# Adjusting thickness of a film with (111) faces to reach a target density of states near the Fermi level in TaCo3 (Cu3Au type)

The aim is to find the thickness of a film with (111) faces that brings the density of states near the Fermi level of TaCo3 (Cu3Au type) to 1.25 states/eV per atom, within a tolerance of 0.02 states/eV per atom. The calculations are carried out with r2SCAN in the unnamed plane-wave code. The accessible settings are limited to 4.1, 6.2, 8.3 and 10.4 Å, and the answer is therefore confined to these values.

The series began at 4.1 Å, with a result of 1.61 states/eV per atom. Because the first run was made at the extreme setting and its result was too high, the search can proceed in one direction only. The run at 8.3 Å followed and gave 1.26 states/eV per atom. The target is thus met within the tolerance, and the search concludes.